This search looked for a crystal among 9 crystals of space group R3m with a minimum optical phonon frequency of 25.78 cm⁻¹, within 2.00 cm⁻¹. The minimum optical phonon frequency was computed one candidate at a time, with PET-MAD-S 1.6+D3(BJ) in UPET. Before the search, the volume per atom of each candidate was collected from earlier calculations:

```
candidate	volume per atom (Å³)
YSc2GaN4	11.451
ZnPbSe2	28.803
InSbTeSe2	27.611
Al7Sb4P3	25.060
Al3GaBiAs3	24.630
ZnCdO2	13.708
ZnHgTeSe	28.351
AlInAsP	23.932
Al2SbAs	25.763
```

Earlier results for crystals of space group R3m showed that those with a larger volume per atom mostly had a lower minimum optical phonon frequency, and this was used to guide the choice of candidates.

The search began with Al2SbAs. Its minimum optical phonon frequency came out as 59.74 cm⁻¹. Because the result was too high, the search turned to a larger volume per atom. ZnPbSe2, with a volume per atom of 28.803 Å³, gave 25.10 cm⁻¹. Since this was close enough to 25.78 cm⁻¹, this crystal was the one looked for and the search ended after two runs.